## Tuning the uniaxial stress of Li2SnPb (P4/mmm) through the strain along [110] under uniaxial stress

The strain along [110] under uniaxial stress is varied until the uniaxial stress of Li2SnPb (P4/mmm) lies within 0.07 GPa of -0.86 GPa. The uniaxial stress is obtained with MACE-MPA-0 in MACE. Only the settings -3, -1.5, +1.5 and +3 % are available for calculation.

Run 1 is at +1.5 % and gives 0.33 GPa.
The last result was too high. The relevant physical fact is that more stretching needs more tensile stress. Accordingly, -1.5 % was chosen next. This run gave -0.41 GPa.
Drawing a straight line through the last two runs gives about -3.3 %. At -3 %, the nearest available setting, the result is -0.85 GPa.
The deviation from -0.86 GPa is within the tolerance. In total, the search took three runs.